For HfO2 (P2_1/c), the question was which pressure would bring the lattice parameter a to 5.005 Å, within 0.005 Å. Runs with PBEsol in GPAW 26.7.0 were made to settle it. Runs could be carried out only at 0, 2.5, 5 and 7.5 GPa, so the search was restricted to these settings.

The first run, at 0 GPa, gave 5.104 Å.
Given a value that was too high, and given that pressure usually shortens the lattice parameters, the search moved to 2.5 GPa. The calculation returned 5.072 Å.
The linear estimate from the last two runs was about 7.7 GPa. The closest setting available was 7.5 GPa, and it gave 5.008 Å.
The result was close enough to 5.005 Å, within the tolerance, and the search stopped here.